### Screening crystals that contain gallium for a given band gap

Among 11 crystals that contain gallium, we look for one with a band gap of 0.933 eV, within 0.200 eV. Each candidate is calculated in turn with r2SCAN in VASP. Before these calculations, the crystal structures had been relaxed with PBE.

The mean atomic mass of each candidate is already known and listed below.

<table>
<tr><th>candidate</th><th>structure</th><th>mean atomic mass (u)</th></tr>
<tr><td>AlGa2In2N5</td><td>Imm2</td><td>46.6</td></tr>
<tr><td>Ga4C</td><td>R-3m</td><td>58.2</td></tr>
<tr><td>Ga5Sb2As3</td><td>R3m</td><td>81.7</td></tr>
<tr><td>Sc2GaInO6</td><td>R3</td><td>37.0</td></tr>
<tr><td>LuYGa2O6</td><td>I-42m</td><td>49.9</td></tr>
<tr><td>ScGaN2</td><td>R3m</td><td>35.7</td></tr>
<tr><td>ScGa2InO6</td><td>R3</td><td>39.5</td></tr>
<tr><td>Sc3GaO6</td><td>R3</td><td>30.1</td></tr>
<tr><td>Ga3In3Sb4AsP</td><td>Cm</td><td>95.5</td></tr>
<tr><td>Ga5InAs5P</td><td>Cm</td><td>72.4</td></tr>
<tr><td>ScZnGaO4</td><td>R3m</td><td>34.9</td></tr>
</table>

Previous work on crystals that contain gallium shows that their mean atomic masses and band gaps mostly move in opposite directions, which guides the selection.

We begin with ScGa2InO6. Its band gap comes out as 3.217 eV. The result is above the target. We turn to Ga5InAs5P, whose mean atomic mass is higher at 72.4 u, and obtain 0.527 eV. Since the value falls short of the target, Ga4C follows, with a lower mean atomic mass of 58.2 u. It yields 0.000 eV. Contrary to the expectation from its mean atomic mass, Ga4C is further from the target. We continue with this in mind. To raise the result, we choose AlGa2In2N5, whose mean atomic mass of 46.6 u is lower. The calculation gives 0.945 eV. With a value this close to the target of 0.933 eV, this crystal is the answer, found after four runs.